### Which of the crystals that contain beryllium has the wanted minimum direct gap

We are looking for a crystal among 13 crystals that contain beryllium whose minimum direct gap is 2.5 eV, give or take 0.1 eV. Each candidate is calculated separately with PBEsol in VASP. Here are the formation energies of the candidates, all from earlier calculations.

| candidate | formation energy (eV/atom) |
|---|---|
| Be4CdSe4S (Imm2) | -0.748 |
| MgBeSe2 (R-3m) | -0.754 |
| ZnBeCdTe3 (P3m1) | -0.316 |
| BeTe3 (P-42_1m) | 0.214 |
| HfBeAg2S4 (I-42m) | -0.754 |
| Zn3BeSe4 (P3m1) | -0.665 |
| Be2Cd5S7 (R3m) | -0.640 |
| Li2BeSnS4 (I-4) | -0.969 |
| BeSiN2 (I-42d) | -1.373 |
| Zn4BeSe5 (I-4) | -0.687 |
| MgBeCdS3 (P3m1) | -0.930 |
| BeWO4 (F-43m) | -2.364 |
| Be3B2O6 (P4_2/mnm) | -2.453 |

Within crystals that contain beryllium, earlier results link the two properties. Crystals with a higher formation energy mostly have a smaller minimum direct gap, and we pick the next candidate with this in mind. For MgBeCdS3, the first crystal we try, the result is 2.1 eV. Since the result is too low, the next candidate should have a lower formation energy. We take Li2BeSnS4 (-0.969 eV/atom) and get 2.5 eV. This is the one we were looking for, found after two runs.